Calculations with PBEsol in VASP are made one candidate at a time, to find which of 11 crystals of space group Cm that contain arsenic has a mean nearest-neighbour distance of 2.5414 Å, within 0.0200 Å. For every candidate, the mean atomic mass is known in advance, as follows.

| candidate | mean atomic mass (u) |
|---|---|
| SbAsTe2Se | 106.17 |
| Ga5InAs3P3 | 65.09 |
| Al2GaSb2As | 73.69 |
| Al2Ga3InAs5P | 65.29 |
| Cs4As3Cl3 | 86.28 |
| Al2B2SbAs3 | 52.76 |
| Al3In3SbAs2P3 | 65.83 |
| In7SbAs2P4 | 85.66 |
| Al7GaSb4As4 | 65.33 |
| Al5InAs6 | 58.27 |
| AlGa2AsP2 | 50.55 |

Guided by earlier results for crystals of space group Cm that contain arsenic, the search relies on the finding that those with a higher mean atomic mass mostly show a larger mean nearest-neighbour distance. A calculation for Al2B2SbAs3 opens the search and yields 2.2071 Å. Since the value is below the target, Al2GaSb2As follows, its mean atomic mass of 73.69 u being higher. It returns 2.5469 Å. That matches the target of 2.5414 Å, so this crystal is the one sought.